We calculate the shear modulus of 13 crystals of four elements with r2SCAN in the unnamed plane-wave code, one candidate at a time, until one comes within 4 GPa of 23 GPa. Here is the volume per atom for each candidate, as found in earlier calculations.

```
candidate    structure  volume per atom (Å³)
Sc2InCuO4        P-6m2                13.502
AlIn3P3N          P3m1                21.721
SrSn2PbO6       P4/mmm                13.461
SrCdSnH2          P3m1                19.408
Nb4Ru2CN         P-3m1                13.745
LuYB4C4           P4/m                 9.953
AlGa2In3As6       C222                25.512
Sc2AlBP4            Cm                19.280
Ga6Sb3AsP2        Pmm2                24.753
Cd2HgSe2S        I-4m2                27.872
Ti2Co3PtIr2       C2/m                13.018
Y2ScAlO6         P-6m2                12.655
Ba3ZrHf2O9       P-3m1                14.674
```

In earlier results for crystals of four elements, the shear modulus was mostly lower where the volume per atom was larger. We use that to pick the next candidate. Our first calculation is for Y2ScAlO6, with a result of 79 GPa. That is too high, so we move to a crystal with a larger volume per atom: Sc2AlBP4, at 19.280 Å³. It gives 24 GPa. Since the value is within the tolerance, this is the crystal the search was meant to find.